Finding the share of Bi replaced by P at which VBiC2 (single layer) reaches a target mean nearest-neighbour distance

For VBiC2 (single layer), which share of Bi replaced by P brings the mean nearest-neighbour distance to 1.9274 Å? We accept a result within 0.0070 Å. Calculations are done with LDA, using VASP. Only 0, 33.3, 66.7 and 100 % can be used as settings.

We start at 66.7 %. The result is 1.8897 Å. This is too low. One run does not show which way to go. So a second run is made at 0 %. It gives 2.0060 Å.

Draw a straight line through the last two points. It hits the target near 45 %. The next run is at 33.3 % and gives 1.9319 Å. That is close enough to 1.9274 Å. We stop here.